For LiNi2Sn (Heusler), the biaxial strain in the (110) plane is sought at which the density equals 7.78 g/cm³ to within 0.02 g/cm³. The runs are done with r2SCAN in the unnamed code. Runs are available only at -2, -1, 0, +1 and +2 %.

Starting at 0 % gives a value of 7.69 g/cm³. It is known that stretching a crystal usually lowers its density. The value so far being too low, −2 % was chosen next and gave 7.88 g/cm³. A linear estimate points to roughly −0.9 %, so the next run is at the nearest setting, −1 %. It gives 7.78 g/cm³. This meets the target of 7.78 g/cm³ within the tolerance, and the search stops after three runs.